For CdF2 (rutile), we seek the biaxial strain in the (001) plane at which the density comes to 5.597 g/cm³ within 0.010 g/cm³, using PET-MAD-S 1.6 calculations in UPET 0.3.1. Calculations are available only at -2.4, -1.2, 0, +1.2 and +2.4 %, so the answer must be chosen from these settings.

In the first run, at 0 %, the value obtained is 5.467 g/cm³. Because stretching a crystal usually lowers its density, a value that is too low calls for a move to -2.4 %. That setting gives 5.601 g/cm³. The target of 5.597 g/cm³ is thereby reached within the tolerance, after two runs in total.